### Control of the density of TaNbC2 (P-6m2) by pressure

Using GPAW with SCAN, we search for the pressure that brings the density of TaNbC2 (P-6m2) to 11.45 g/cm³ within 0.03 g/cm³. Calculations are available only at 0, 5, 10 and 20 GPa.

The first run, at 5 GPa, gives 11.38 g/cm³. With the value too low, the next step follows from physics: pressure raises the density. Hence 20 GPa, giving 11.84 g/cm³. Bracketed by 5 GPa and 20 GPa, the target calls for a run at 10 GPa, which yields 11.54 g/cm³. Settings 5 GPa and 10 GPa are neighbours whose results enclose the target of 11.45 g/cm³. Neither is within tolerance, so no setting qualifies. The closest result, 11.38 g/cm³, comes from 5 GPa. A linear estimate places the target at about 7.2 GPa.

Below, each run is listed in the order in which it was made.

```
pressure (GPa)  density (g/cm³)
5                         11.38
20                        11.84
10                        11.54
```